Using VASP 6.6.1 at the LDA level, we search for the share of As replaced by Sb at which ZnSiAs2 (I-42d) attains a lattice parameter a of 5.56 Å, to within 0.02 Å. The search is restricted to the discrete settings 0, 25, 50, 75 and 100 %.

At 50 %, the first run returns 5.77 Å. With the result too high and only one point available, the trend cannot be inferred, so we also calculate at 0 %, obtaining 5.55 Å. This value meets the target within the tolerance, and no further calculations are required.